## Matching a required minimum optical phonon frequency within a set of crystals of space group I-4m2

The question is which of 12 crystals of space group I-4m2 has a minimum optical phonon frequency of 60 cm⁻¹, within 1 cm⁻¹. The minimum optical phonon frequency is calculated for one candidate at a time with PET-OMAD-S in UPET 0.3.1. Values of bulk modulus known from earlier calculations are listed below for each candidate:

| candidate | bulk modulus (GPa) |
|---|---|
| Zn4BeS5 | 79 |
| AlGa2As3 | 65 |
| SiGe4Sn | 61 |
| Al5BiSb4 | 50 |
| Mg5TeSe4 | 43 |
| Ga5BiSb4 | 46 |
| Ga3BiP2 | 62 |
| SiGe9 | 67 |
| Mg2Zn2CdS5 | 64 |
| Ge4SnC | 79 |
| YSc2InN4 | 180 |
| MgHg2SeS2 | 54 |

Among crystals of space group I-4m2, bulk modulus and minimum optical phonon frequency mostly rise together according to earlier results. This trend was used to pick the next candidate.

1. A first calculation for Ga3BiP2 yields 54 cm⁻¹.
2. The value is too low. A candidate with a higher bulk modulus, SiGe9 at 67 GPa, was calculated next and yields 60 cm⁻¹.

This crystal is thus the one that was sought, found after two runs.